**Selecting from crystals of space group R-3 that contain sulfur by elastic constant C11**

To find an elastic constant C11 of 28 GPa within 7 GPa among 13 crystals of space group R-3 that contain sulfur, candidates are calculated one at a time with PET-OMat-S in UPET.

Values of volume per atom for all candidates, taken from earlier calculations, are as follows.

```
candidate,volume per atom (Å³)
CdHgC2S6,21.37
FeNi3S8,14.34
Ba2TaBiS6,26.69
CdCoC2S6,17.29
MgCo4S6,14.13
ZnCdC2S6,19.23
MgCdC2S6,19.80
Ba2TaPS6,23.15
Mn3RuS8,13.97
Na6InAuS4,25.69
Mg3FeS8,17.40
Li2BiSbS6,22.63
K6InAuS4,35.07
```

Previous results for crystals of space group R-3 that contain sulfur link a larger volume per atom mostly to a lower elastic constant C11, and the choice is based on this.

Ba2TaBiS6 comes first and gives 89 GPa. Too high. The next candidate has a larger volume per atom: K6InAuS4, at 35.07 Å³, gives 22 GPa. This crystal matches the target of 28 GPa within tolerance and is the one sought, found after two runs.